## How to set the share of In replaced by Al so that In8Te2Se3S3 (P3m1) reaches a chosen volume per atom

At what share of In replaced by Al does In8Te2Se3S3 (P3m1) reach a volume per atom of 26.70 Å³, to within 0.20 Å³? Calculations with PBE+D3(BJ) in VASP can settle this. For this one, runs can be done at 0, 12.5, 50, 75 and 100 % and nowhere in between.

At 75 % the result is 25.86 Å³.

This falls short of the target. To find out which way to move, the next run is at 50 %, and it comes out at 26.82 Å³.

That meets the target within the tolerance, and the search ends here.